Calculations with PBEsol in GPAW are used to find the strain along the line at right angles to a shortest lattice vector under uniaxial stress at which the minimum direct gap of W2MoSe3S3 (single layer) equals 1.719 eV to within 0.010 eV. Only the settings -1.2, 0, +1.2 and +2.4 % were available for the runs.

With −1.2 % as the first setting, the result is 1.790 eV. A value that is too high at an end of the range leaves just one direction to go. So the search moves to 0 %. This run gives 1.742 eV. Although the last step moved toward the target, it fell short, and +2.4 % is tried next, giving 1.621 eV. Between 0 % and +2.4 % the target must be reached, so a run is made at +1.2 %, giving 1.682 eV. Neither of the adjacent settings 0 % and +1.2 % meets the tolerance, although the target of 1.719 eV lies between their results. The closest result belongs to 0 %, with 1.742 eV. A linear estimate between the two puts the crossing at roughly +0.5 %.